### Search over share of Ba replaced by Sr for a target lattice parameter a of BaTe (rock salt)

At which share of Ba replaced by Sr does the lattice parameter a of BaTe (rock salt) come to 6.61 Å? The tolerance is 0.02 Å. Runs are done with PBEsol in the unnamed plane-wave code. The choice is limited to 0, 25, 50, 75 and 100 %. Runs at other settings are not possible.

First setting 25 %. The value comes out as 6.87 Å. The value lies above the target. A second run at 50 % should show the direction. It gives 6.79 Å.

The value moved toward the target but did not reach it. 75 %, further on, gives 6.70 Å. The last two points on a straight line give about 100 % for the target. The run goes to 100 %, the nearest option, and gives 6.61 Å. This is close enough. The search is complete after four runs.